Which of 9 films that contain nitrogen has an ionisation energy of 6.1 eV, within 0.1 eV? We calculate the ionisation energy for one candidate at a time, with LDA in CP2K. The crystal structures were relaxed beforehand with another method, PBEsol. We start from the band gap values of the candidates, which come from earlier calculations:

```
candidate	crystal structure	film	band gap (eV)
YN(110)	rock salt	3.4 Å	0.9
Sc2Al3InN6(10-10)	P31m	14.8 Å	2.1
InAlN2(100)	Pmn2_1	9.9 Å	1.3
ZnGeN2(010)	P2_1/c	12.7 Å	1.6
AlGa4P2N3(11-20)	R3m	6.8 Å	1.2
ScAlGaN3(110)	I4mm	4.3 Å	1.3
Si3N4(0001)	P6_3/m	5.8 Å	2.5
Sc3AlInN5(110)	I4mm	4.4 Å	0.7
Ga3AlN4(11-20)	P3m1	7.9 Å	1.9
```

Earlier results show a rule for films that contain nitrogen: if the band gap is larger, the ionisation energy is mostly higher too. The choice follows this rule. Candidate one is AlGa4P2N3(11-20), and its ionisation energy is 5.5 eV. The result is below the target, so we move to a larger band gap. The crystal ZnGeN2(010), at 1.6 eV, gives 6.2 eV. So this is the crystal we wanted, found after two runs.